### Finding the strain along [0001] under uniaxial stress that gives AlIn2N3 (P3m1) the wanted minimum direct gap

Question: at which strain along [0001] under uniaxial stress does AlIn2N3 (P3m1) reach a minimum direct gap of 1.238 eV, to within 0.006 eV? The answer comes from HSE06@PBE calculations run in GPAW. The crystal structures were relaxed with r2SCAN before these calculations. Keep in mind that results exist only at 0, +0.5, +1 and +1.5 %.

A first calculation at +0.5 % comes out at 1.277 eV.

This is too high. A single run can't tell us which way to move, so the next run is at 0 %, giving 1.319 eV.

From the last two runs, a linear estimate gives roughly +0.96 %. The next run is at +1 %, the nearest available, and gives 1.238 eV.

It is within the tolerance, so the search is done after three runs.